Selection of a crystal by elastic constant C11 from crystals of two elements

The aim is to find, among 13 crystals of two elements, one with an elastic constant C11 of 51 GPa, within 10 GPa. Candidates are calculated one after the other with PET-OMat-S in UPET. From earlier calculations, the volume per atom is known for each candidate. The values are:

| candidate | structure | volume per atom (Å³) |
|---|---|---|
| ThNi2 | P6/mmm | 18.25 |
| TiB2 | P6/mmm | 8.57 |
| SiC | zinc blende | 10.48 |
| RhSi | P2_13 | 13.12 |
| In2Rh | P4/mmm | 21.77 |
| RuSi | P2_13 | 13.26 |
| NiSe | P4_2/mmc | 18.80 |
| Co6Ir | P-3m1 | 11.59 |
| NbAs | I4_1md | 17.87 |
| VAl | P4/mmm | 14.28 |
| CuAg | CsCl type | 14.81 |
| AlFe3 | Fm-3m | 11.75 |
| Na2Pt | P6_3/mmc | 21.66 |

The choice of the next candidate follows a trend from earlier results for crystals of two elements: where the volume per atom is larger, the elastic constant C11 is mostly lower.

The calculation for NiSe comes first and yields 122 GPa. Since the value is above the target, the search moves to a larger volume per atom. Na2Pt, at 21.66 Å³, yields 53 GPa. With this result inside the tolerance, the crystal is identified and the search is complete after two runs.